For InS (single layer), we look for the biaxial strain in its plane that gives a mean nearest-neighbour distance of 2.5239 Å, to within 0.0010 Å. Each run is a PBEsol calculation in VASP. We can carry out runs at -1.5, -0.75, 0, +0.75 and +1.5 % and at no other settings.

At 0 %, the starting point, the result is 2.5173 Å. So far the value is too low. Physics gives a clear hint here: stretching a crystal usually moves its atoms apart. Following that hint, we move to +1.5 % and obtain 2.5311 Å. A linear estimate from the last two runs puts the target near +0.72 %. The nearest setting we can use is +0.75 %, and it gives 2.5240 Å. This result lies within the tolerance, which completes the search.

Here are all the runs from this section, arranged in the order in which they were performed.

| strain (%) | mean nearest-neighbour distance (Å) |
|---|---|
| 0 | 2.5173 |
| 1.5 | 2.5311 |
| 0.75 | 2.5240 |